**Biaxial strain in the (10-10) plane required for a given density of HfMoN2 (P-3m1)**

For HfMoN2 (P-3m1), the biaxial strain in the (10-10) plane is varied until the density equals 11.13 g/cm³ within 0.02 g/cm³. Each run uses PBE in the unnamed plane-wave code. Only the settings -1.6, -0.8, 0, +0.8 and +1.6 % are accessible to the calculations.

The search starts at 0 %, which gives 11.38 g/cm³. The current value is too high. Since stretching a crystal usually lowers its density, the next run moves to +0.8 %, which gives 11.26 g/cm³. A straight line through the two latest results gives about +1.67 %. The nearest setting that can be used is +1.6 %. It gives 11.14 g/cm³. The run at +1.6 % gives 11.14 g/cm³, which meets the target of 11.13 g/cm³. The search is complete after three runs.